Among 13 crystals of four elements, one with a band gap of 0.761 eV within 0.100 eV is searched for. Each candidate is calculated in turn with RPBE using VASP 6.6.1. The crystal structures were relaxed with PBE before these calculations.

The candidates are listed with their known mean atomic mass.

| candidate | structure | mean atomic mass (u) |
|---|---|---|
| Ba2TaBiO6 | P4/mmm | 76.1 |
| TiNiSiGe | Pmn2_1 | 51.8 |
| HfVWC3 | P-3m1 | 74.9 |
| Li2Cd4AgAu | R3m | 96.0 |
| CrCd2FePt2 | R3m | 120.5 |
| Li2Be2SiS | P4mm | 15.3 |
| BaSrHf2O6 | Pmm2 | 67.8 |
| MoSiH2O6 | R-3 | 22.2 |
| Ba2SrSn3O9 | Cmmm | 57.5 |
| BaZrAl2O6 | R32 | 37.9 |
| TiCo6Si3Ge3 | P3m1 | 54.1 |
| LaScNb2O8 | I-4 | 41.5 |
| Ca2ZrSnO6 | Amm2 | 38.6 |

Among crystals of four elements, a higher mean atomic mass has mostly been found together with a smaller band gap in earlier calculations, and the search is guided accordingly.

The search starts with CrCd2FePt2, for which 0.000 eV is obtained.

Since the value is too low, Li2Cd4AgAu is calculated next for its lower mean atomic mass of 96.0 u. The result is 0.000 eV.

The result is too low. Ba2TaBiO6, whose mean atomic mass is lower at 76.1 u, follows and gives 0.000 eV.

This is too low, so a crystal with a lower mean atomic mass is taken next: Ba2SrSn3O9, with 57.5 u. It gives 0.691 eV.

This crystal is therefore the one that was sought, and the search ends.